In this exercise I search 16 crystals of two elements for a volume per atom of 31.6 Å³, within 0.9 Å³, calculating one candidate at a time with PBE in VASP. The mean atomic mass of each candidate is already known and listed below.

```
candidate,mean atomic mass (u)
Be2C3 (Pm-3m),10.81
TaRu4 (P6_3/mmc),117.05
LiH5 (P-6m2),2.00
Pt2Te (P4/mmm),172.59
BeS3 (Fm-3m),26.30
SiPb (zinc blende),117.64
Zr2S3 (Cmc2_1),55.73
Al2Cu (P-3m1),39.17
SrAg3 (Cu3Au type),102.81
Ba2Ir (P6/mmm),155.63
Cd2S (P6/mmm),85.63
LiY3 (P6/mmm),68.41
CdBr3 (P4/mmm),88.03
BTe (Cmcm),69.20
BF (Amm2),14.90
Zr3H (Cmcm),68.67
```

I choose the candidates using a trend from earlier results: among crystals of two elements, the volume per atom is mostly larger where the mean atomic mass is higher.

1. For BeS3, the first candidate, I get a volume per atom of 14.1 Å³.
2. Since the value is too low, I move to SiPb, whose mean atomic mass is higher at 117.64 u. The result is 31.1 Å³.

With this result I have found the crystal I was looking for.